At which thickness of a hydrogen-capped film with (10-10) faces does the electron affinity of Si (P6_3/mmc) come to 3.43 eV, give or take 0.01 eV? We answer this with BLYP runs in VASP. The crystal structures were relaxed beforehand with PBEsol. The available settings are limited to 6.6, 10, 13.3 and 16.6 Å, and the answer must be sought among these.

Run 1 at 16.6 Å gives 3.52 eV.

Since the first run already used an extreme setting and its value was too high, the search can only move one way. 10 Å is next and gives 3.43 eV.

That matches 3.43 eV within the tolerance. Search finished.